The share of C replaced by Si at which C (diamond) attains a prescribed density

We determine the share of C replaced by Si for which the density of C (diamond) comes to 3.228 g/cm³, within 0.020 g/cm³, by a sequence of calculations with PET-OMat-S in UPET 0.3.1. At settings other than 0, 25, 50, 87.5 and 100 %, no runs could be done.

At 87.5 %, the first calculation yields 2.471 g/cm³.

This value is too low. Since a single run does not indicate in which direction to proceed, a second run is made at 100 %. It gives 2.284 g/cm³.

Drawing a straight line through the two most recent results gives an estimate of about 37 %. At the nearest available setting, 25 %, the value is 3.285 g/cm³.

The target falls between the values obtained at 25 % and at 87.5 %. At 50 %, an intermediate setting, the result is 3.177 g/cm³.

The target of 3.228 g/cm³ falls between the results for 25 % and 50 %, two adjacent settings, and outside the tolerance of both. The result for 50 %, 3.177 g/cm³, is the closer. Connecting the two results by a straight line gives about 38 % as the point where the target is reached.